This section concerns the strain along [100] under uniaxial stress needed for the minimum direct gap of AlGa2As3 (I-4m2) to reach 2.08 eV, within a tolerance of 0.01 eV. I ran PBE0 calculations in VASP at successive settings. The crystal structures were relaxed beforehand with PBEsol. Calculations can be carried out only at the following settings: 0, +0.75, +1.5 and +2.25 %.

The initial calculation at +0.75 % resulted in 2.21 eV. With the result above the target and no direction yet known, I tried +2.25 % next, which gave 2.08 eV. With this value inside the tolerance, I stopped the search after two runs in total.